Finding the share of Ge replaced by Ti that gives Ge2N2O (Cmc2_1) a target volume per atom

This workflow looks for the share of Ge replaced by Ti that brings the volume per atom of Ge2N2O (Cmc2_1) to 14.90 Å³, with a tolerance of 0.20 Å³. The calculations use PBEsol in VASP. Calculations are possible at 0, 25, 50, 75 and 100 %. Settings in between these values are not covered.

The starting point is 100 %, and the result there is 16.27 Å³. With the first run at the edge of the available settings already too high, the search can only continue in one direction. It proceeds to 50 %, where the result is 15.41 Å³. A linear estimate from the last two results places the target near 20 %. The next run is therefore at 25 %, the closest setting available, and it gives 14.63 Å³. The search ends without a setting inside the tolerance. Between 25 % and 50 %, two adjacent settings, the result passes through 14.90 Å³, yet neither run is close enough. The nearer one is 25 %, giving 14.63 Å³, and a linear estimate puts the target at roughly 34 %.